For NaLiSi2Ge2N6 (Cm), we search for the share of N replaced by C that brings the lattice parameter b to 9.5669 Å, accepting any result within 0.0100 Å. All runs use PET-OMat-S+D3(BJ) in UPET 0.3.1. Runs are available at 0, 5.56, 8.33 and 16.67 % and at no other settings.

The first run, at 8.33 %, gives 9.6712 Å. The result is higher than wanted. Which way to move is not yet known from one run, so the next calculation is at 5.56 %. It gives 9.6342 Å. At 0 %, the available setting closest to the linear estimate of 0.5 % from the last two runs, the result is 9.5628 Å. The result is close enough to the target of 9.5669 Å, and no further runs are needed.

The table below lists every run described above, in the order in which it was made.

\begin{tabular}{lr}
\hline
share replaced (\%) & b (Å) \\
\hline
8.33 & 9.6712 \\
5.56 & 9.6342 \\
0 & 9.5628 \\
\hline
\end{tabular}